Searching crystals that contain oxygen for a chosen shear modulus

Here the goal is a shear modulus of 82 GPa, to within 2 GPa, and the candidates are 11 crystals that contain oxygen. Using MACE-MPA-0 in MACE, we calculate them one at a time.

The table below collects the formation energy of each candidate, taken from earlier calculations.

```
candidate	formation energy (eV/atom)
Hf2TiSnO8 (P2)	-3.075
MgTiO3 (C2/c)	-3.033
NaScZr2O6 (Fm-3m)	-2.777
TiCd2SnO6 (R3)	-1.979
Y2GeSnO7 (Cm)	-2.674
GeO2 (P3_121)	-1.790
Mg3Cu4O7 (R3m)	-1.481
SrSc2ZrO6 (P2_1/c)	-3.328
ZrHf2SnO8 (Immm)	-3.156
Lu2AlGaO6 (C2/m)	-3.092
MgHfTa2O8 (P2)	-3.215
```

For crystals that contain oxygen, earlier results show that formation energy and shear modulus tend to move in opposite directions: a higher formation energy mostly means a lower shear modulus. We use this to pick the next candidate.

The search begins with TiCd2SnO6, giving 39 GPa.

The result is below the target, so we turn to a crystal with a lower formation energy, namely ZrHf2SnO8 (-3.156 eV/atom), which gives 92 GPa.

The linear estimate from the last two results is a formation energy of about -2.934 eV/atom. That makes MgTiO3, with -3.033 eV/atom, the nearest remaining match, and it gives 41 GPa.

On a straight line through the last two results, the target falls at a formation energy of about -3.132 eV/atom. So we try Lu2AlGaO6, the closest one left at -3.092 eV/atom, and get 83 GPa.

With 83 GPa, Lu2AlGaO6 is within range of 82 GPa, and the search ends after four runs.